This section reports on a search among 8 crystals that contain vanadium for one with a formation energy of −0.475 eV/atom, with a tolerance of 0.060 eV/atom. Each candidate is calculated in turn with PBE in VASP 6.6.1. Earlier calculations provide the volume per atom for every candidate, as set out in the following table.

```
candidate,volume per atom (Å³)
Y6V6P17 (Fmm2),18.7
Zr2TiVSi4 (Pmmm),16.0
Ca2VTeO6 (C2/m),12.6
ZrVFe (Amm2),15.3
VGaCu4Se8 (C2),23.1
VGaSb4O10 (Cm),15.4
VMn2BiO7 (Cm),12.6
ScVW (Imma),17.7
```

For crystals that contain vanadium, a larger volume per atom has mostly been accompanied by a higher formation energy in earlier results. This relation is used to direct the search.

1. The first candidate is ScVW, whose formation energy comes out as 0.110 eV/atom.
2. The last result is too high, so a crystal with a smaller volume per atom was taken next: VGaSb4O10, with a volume per atom of 15.4 Å³. It gave −1.639 eV/atom.
3. From a linear estimate through the last two points, a volume per atom of about 16.9 Å³ is expected to meet the target. Zr2TiVSi4, with 16.0 Å³, lies closest, and it gave −0.434 eV/atom.

This crystal is therefore the one sought, and the search is concluded after three runs.